Formation energy across crystals of space group P3m1 that contain nitrogen

Which of 9 crystals of space group P3m1 that contain nitrogen has a formation energy of −0.3093 eV/atom, within 0.0500 eV/atom? Candidates are calculated one at a time with r2SCAN in VASP. Volumes per atom for each candidate, from earlier calculations:

| candidate | volume per atom (Å³) |
|---|---|
| GaIn5As5N | 25.7 |
| MgTiN2 | 10.9 |
| TiMoCN | 10.3 |
| HfNbAlN3 | 10.3 |
| Ti2VCN2 | 9.4 |
| Ga3AsPN | 17.9 |
| Ta2NbVC2N2 | 10.6 |
| Al3SbAsN | 20.3 |
| GaIn2N3 | 14.2 |

Guiding the choice: in earlier results for crystals of space group P3m1 that contain nitrogen, those with a larger volume per atom mostly had a higher formation energy.

Starting with Ti2VCN2, the result is −1.4761 eV/atom.

With the value too low, Al3SbAsN comes next for its larger volume per atom of 20.3 Å³, and it gives −0.3001 eV/atom.

This is the crystal we were looking for, so the search stops here.